A crystal with the wanted density among crystals that contain cadmium

Question: which of 13 crystals that contain cadmium reaches a density of 4.4 g/cm³, to within 0.2 g/cm³? Candidates are run one after another with PET-OMAD-S in UPET 0.3.1. The mean atomic mass is already known for every candidate and is listed below.

\begin{tabular}{lrr}
\hline
candidate & structure & mean atomic mass (u) \\
\hline
CdPd & CsCl type & 109 \\
BeCdSn2P4 & I-4 & 60 \\
ZnCdSeS & R3m & 72 \\
Zn2Cd4TeS5 & P3m1 & 72 \\
Cd3HgO4 & Pm-3m & 75 \\
Ca2CdCuS4 & P4/mmm & 48 \\
MgCd3SeS3 & R3m & 67 \\
TaZnCdN3 & C2/m & 67 \\
CdBi2 & I4\_122 & 177 \\
BaCd2As2 & P-3m1 & 102 \\
MgCd7Te5Se3 & Cm & 105 \\
CdPbSe2 & P6\_3mc & 119 \\
MgZn2CdS4 & P3m1 & 49 \\
\hline
\end{tabular}

For crystals that contain cadmium, earlier results point to a rule: a higher mean atomic mass usually means a higher density. That guides the choice of candidates. The search begins with TaZnCdN3, at 9.7 g/cm³. Since that is too high, we pick Ca2CdCuS4, whose mean atomic mass is lower at 48 u. Its result is 4.0 g/cm³. A straight line through the last two results puts the target at a mean atomic mass of about 49 u. Of the crystals left, MgZn2CdS4 comes nearest (49 u) and gives 3.8 g/cm³. That went the wrong way: MgZn2CdS4 is further from the target, which shows that the mean atomic mass doesn't decide everything. We carry on. Since that is too low, we pick BeCdSn2P4, whose mean atomic mass is higher at 60 u. Its result is 4.5 g/cm³. So this is the crystal we were looking for.